## Finding the share of Sc replaced by In that gives Sc5AlN6 (P2/m) a desired density

Here the question is at which share of Sc replaced by In the density of Sc5AlN6 (P2/m) comes to 7.9 g/cm³ (within 0.2 g/cm³). Calculations with PET-OMat-S+D3(BJ) in UPET 0.3.1 provide the answer. Runs are available at 0, 40, 60, 80 and 100 % and at no other settings.

The first run, at 80 %, gives 7.2 g/cm³.

That falls short of the target. To find out which way the setting should move, we ran a second calculation at 60 %, which gives 6.5 g/cm³.

The linear estimate based on the last two runs is about 100 %. Running at 100 %, the nearest setting on offer, gives 7.9 g/cm³.

This is close enough to 7.9 g/cm³ to satisfy the tolerance, and the search stops at this point.